# Adjusting biaxial strain in the (110) plane to reach a set mean nearest-neighbour distance for SiC (zinc blende)

This report covers a search for the biaxial strain in the (110) plane that gives SiC (zinc blende) a mean nearest-neighbour distance of 1.871 Å within 0.003 Å, based on PET-OMat-S calculations in UPET 0.3.1. Only -3, -1.5, 0, +1.5 and +3 % are available as settings for the runs.

Run 1 at 0 %: 1.895 Å. The result so far is too high, and stretching a crystal usually moves its atoms apart. On that basis the search continues with -3 %, which returns 1.851 Å.

Fitting a straight line to the last two results puts the target near -1.6 %. A run at -1.5 %, the nearest available setting, yields 1.872 Å. This is within tolerance of the target, and the search ends.